# Target ionisation energy of B2PN (single layer): scan over biaxial strain in its plane

Calculations with HSE03 in VASP were run for B2PN (single layer) to find the biaxial strain in its plane giving an ionisation energy of 5.130 eV, within 0.040 eV. The geometries came from an earlier relaxation with PBEsol. The available settings were -3, -1.5, 0, +1.5 and +3 %, and no runs were made at other values.

The search began with a run at 0 % and a result of 5.342 eV. Because the value was too high and one run could not tell the direction, the next run was placed at −3 %. It gave 4.896 eV. The last two runs, joined by a straight line, pointed to about −1.4 %. The next run was therefore made at −1.5 %, the nearest available setting, and gave 5.127 eV. The value fell within the tolerance around the target of 5.130 eV, which ended the search.